A search among crystals that contain lanthanum for a given band gap

We ask which of 11 crystals that contain lanthanum has a band gap of 3.1 eV, within 0.1 eV, and calculate the band gap one candidate at a time with PBE in CP2K.

From earlier calculations, the volume per atom of each candidate is known:

| candidate | structure | volume per atom (Å³) |
|---|---|---|
| KLaZnH6 | P3m1 | 11.358 |
| La2TaAsO8 | Cm | 13.236 |
| Ca2LaTaO6 | I4/m | 14.799 |
| LaLuAl2O6 | P4/mmm | 10.574 |
| NaLaZrHfO6 | I-4 | 13.561 |
| LaSc2S4Br | P4/mmm | 29.720 |
| Cs2LaTa2O8 | P4/mmm | 17.998 |
| LaTaSiGeO8 | I-4m2 | 12.648 |
| La3AlB | Pm-3m | 30.211 |
| LaTaO4 | C2/m | 16.901 |
| LaRu2Si2 | I4/mmm | 18.100 |

Among crystals that contain lanthanum, a larger volume per atom mostly goes with a smaller band gap, according to earlier results. The search uses this to pick the next candidate.

1. The first candidate is KLaZnH6, and its band gap comes out as 1.4 eV.
2. Too low. The next candidate, LaLuAl2O6, has a smaller volume per atom (10.574 Å³) and yields 3.1 eV.

The search therefore ends with this crystal after two runs.